We wanted to find the biaxial strain in the (100) plane at which Ti4NiP (P4/mcc) had a density of 5.466 g/cm³, give or take 0.007 g/cm³. For that we ran PBEsol in VASP. Only the settings -1.5, -0.75, 0, +0.75 and +1.5 % are admissible for the calculations.

At 0 %, the starting point, the calculation gave 5.445 g/cm³. Since stretching a crystal usually lowers its density, and our value was too low, we went to −1.5 % next. It came out at 5.518 g/cm³. From the last two runs, a linear estimate gave about −0.43 %. We could not run exactly there, so we took −0.75 % and got 5.482 g/cm³. We had bracketed 5.466 g/cm³ between the neighbouring settings −0.75 % and 0 %, but both results missed it by more than the tolerance. −0.75 % was the closer, with 5.482 g/cm³. If we drew a straight line between the two, it met the target at around −0.43 %.